Biaxial strain in the (001) plane required for a target density of Nb (bcc)

The biaxial strain in the (001) plane is sought at which Nb (bcc) has a density of 8.88 g/cm³ within 0.01 g/cm³. Each run is a PBEsol calculation in GPAW 26.7.0. Calculations are available only at -1.5, -0.75, 0, +0.75 and +1.5 %.

Starting at 0 % gives 8.83 g/cm³. So far the value is too low, and stretching a crystal usually lowers its density. This points to −1.5 %, which gives 8.95 g/cm³.

The last two runs, joined by a straight line, reach the target at about −0.63 %. The run at −0.75 %, the nearest setting, yields 8.88 g/cm³. The target 8.88 g/cm³ is met within the tolerance, which ends the search after three runs.